The task is to find, among 11 tin-doped crystals that contain phosphorus, a crystal whose maximum gap near the Fermi level is 1.10 eV. A deviation of 0.05 eV is allowed. The calculations use r2SCAN in the unnamed code, one crystal after another.

The table lists the distance to the site's neighbours for each candidate. These values come from earlier calculations.

```
candidate     crystal structure                      defect  mean distance to neighbours (Å)
BaCd2P2                   P-3m1  Sn-doped, cell of 30 atoms                           2.8312
GaIn3SbP3                   R3m  Sn-doped, cell of 32 atoms                           2.6642
AlGaIn2As2P2               Fmm2  Sn-doped, cell of 32 atoms                           2.6325
In6SbAs2P3                 P31m  Sn-doped, cell of 36 atoms                           2.6643
AlGa2In2P5                   Cm  Sn-doped, cell of 30 atoms                           2.5765
Zn2Si2As3P                   C2  Sn-doped, cell of 48 atoms                           2.5584
GaIn2P3                    Imm2  Sn-doped, cell of 30 atoms                           2.5850
Al6As3P2N                  P31m  Sn-doped, cell of 36 atoms                           2.3584
Al5SbAs3P                   R3m  Sn-doped, cell of 40 atoms                           2.5877
AlGaInP3                     C2  Sn-doped, cell of 36 atoms                           2.5508
CdSiP2                    I-42d  Sn-doped, cell of 32 atoms                           2.6859
```

To choose, we look at earlier results for tin-doped crystals that contain phosphorus. There, a smaller maximum gap near the Fermi level mostly goes with a larger distance to the site's neighbours.

For Sn-doped In6SbAs2P3, the first candidate, we get 0.24 eV. Too low. We move to a smaller distance to the site's neighbours and choose Sn-doped AlGaInP3 (2.5508 Å). This gives 1.65 eV. Fit a straight line to the last two results. The target then lies at a distance to the site's neighbours of roughly 2.5951 Å. So we take Sn-doped Al5SbAs3P, whose distance to the site's neighbours is 2.5877 Å. It gives 0.70 eV. The last two results define a straight line. On it, the target falls at a distance to the site's neighbours of about 2.5722 Å. Sn-doped AlGa2In2P5 comes closest, with 2.5765 Å, and gives 1.54 eV. The value exceeds the target. Next is Sn-doped GaIn2P3, with a larger distance to the site's neighbours, namely 2.5850 Å. The calculation gives 1.10 eV. The search ends here, since this crystal is the one we looked for.